## Selecting among crystals of space group Cmc2_1 by band gap

The aim is to find, among 11 crystals of space group Cmc2_1, a crystal whose band gap comes to 4.8 eV within 0.2 eV. The band gap of one candidate at a time is calculated with PBEsol in the unnamed code.

The table below shows the mean nearest-neighbour distance of every candidate, as known from earlier calculations.

| candidate | mean nearest-neighbour distance (Å) |
|---|---|
| TaZn2N3 | 1.95 |
| HfSiO4 | 1.68 |
| LaTaO4 | 2.02 |
| MoP2 | 2.26 |
| B3Sb2P | 2.05 |
| WMo2N3 | 2.15 |
| Si2SnC3 | 1.93 |
| Ag5PS4 | 2.34 |
| B3P2N | 1.71 |
| ZnPbF4 | 2.08 |
| K2SeS2 | 2.63 |

In earlier results for crystals of space group Cmc2_1, a smaller band gap mostly appears together with a larger mean nearest-neighbour distance, and the search used this relation to decide which candidates to calculate.

The search starts with Si2SnC3, whose band gap comes out at 2.4 eV.

Being below the target, this calls for a smaller mean nearest-neighbour distance. The next candidate is therefore HfSiO4, whose mean nearest-neighbour distance of 1.68 Å leads to 4.9 eV.

The search ends with HfSiO4, whose value of 4.9 eV meets the target after two runs in total.